Which of 9 bismuth-doped crystals has a change in volume per atom of 6.1 %, within 0.1 %? To find out, the change in volume per atom is calculated with PBEsol in VASP for one candidate at a time. Earlier calculations provide the distance to the site's neighbours of every candidate. These values are collected in the following table.

```
candidate  crystal structure                      defect  mean distance to neighbours (Å)
TiZnO3                   R3c  Bi-doped, cell of 40 atoms                            2.146
MgZn3O4                 Amm2  Bi-doped, cell of 32 atoms                            2.243
Si5Sn                  I-4m2  Bi-doped, cell of 30 atoms                            2.654
SiGe2SnO8                 C2  Bi-doped, cell of 24 atoms                            2.119
SrSnO3                  Imma  Bi-doped, cell of 30 atoms                            2.171
GeSnO4               P-42_1m  Bi-doped, cell of 24 atoms                            2.166
CdSnP2                 I-42d  Bi-doped, cell of 32 atoms                            2.680
Ga4As3P                  R3m  Bi-doped, cell of 32 atoms                            2.609
Al2AsP                   R3m  Bi-doped, cell of 52 atoms                            2.638
```

For bismuth-doped crystals, earlier results indicate that the change in volume per atom is mostly smaller where the distance to the site's neighbours is larger. The choice of candidates follows this trend. Our first calculation is for Bi-doped GeSnO4, and the result is 3.4 %. This is too low, so the next candidate should have a smaller distance to the site's neighbours. We take Bi-doped SiGe2SnO8, with a distance to the site's neighbours of 2.119 Å, and obtain 6.1 %. Since the result falls within the tolerance, the search ends with this crystal.